The aim is to find, among 12 crystals that contain tantalum, one with a formation energy of -3.274 eV/atom, within 0.100 eV/atom. Candidates are calculated one after the other with optB88-vdW in SIESTA 5.4.2. The mean atomic mass of every candidate is already known and is listed below.

\begin{tabular}{lr}
\hline
candidate & mean atomic mass (u) \\
\hline
TaNbN2 (Imm2) & 75.5 \\
TaNbAs2 (Imm2) & 105.9 \\
YTaBr7F (P1) & 84.8 \\
Ta5CrC6 (C2/m) & 85.7 \\
Ti2TaSi4Ge2 (P2) & 59.4 \\
Ba2TaRuO6 (P4/mmm) & 65.3 \\
ZrTa2C3 (I4/mmm) & 81.5 \\
Ta3Nb5 (Pmmm) & 125.9 \\
Ta3NbW4 (Pmmm) & 171.4 \\
Ti2TaNbO8 (Immm) & 41.5 \\
TaVO5 (I4mm) & 44.6 \\
ZrTi2TaSi4 (Cmmm) & 60.0 \\
\hline
\end{tabular}

Among crystals that contain tantalum, a higher mean atomic mass has mostly gone with a higher formation energy in earlier results. The search uses this as a guide.

1. The first candidate is TaNbAs2. Its formation energy comes out as -0.520 eV/atom.
2. The result exceeds the target. Next comes Ti2TaNbO8, whose mean atomic mass is lower at 41.5 u. Result: -3.266 eV/atom.

With this result inside the tolerance, the crystal is identified and the search is complete after two runs.